Tuning the effective hole mass of SiC (wurtzite) by biaxial strain in the (10-10) plane

For SiC (wurtzite), the biaxial strain in the (10-10) plane is sought at which the effective hole mass equals 0.657 mₑ within 0.004 mₑ. All runs use PBEsol in GPAW 26.7.0. Calculations are available only at the following settings: -0.8, 0, +0.8 and +1.6 %.

Starting at 0 % yields 0.720 mₑ. Since one run cannot show the direction, a second is made at +1.6 % after this high value. It returns 0.656 mₑ. The search is complete after two runs, since the result lies within the tolerance. For exactly 0.657 mₑ, interpolating between runs gives a setting of about +1.575 %.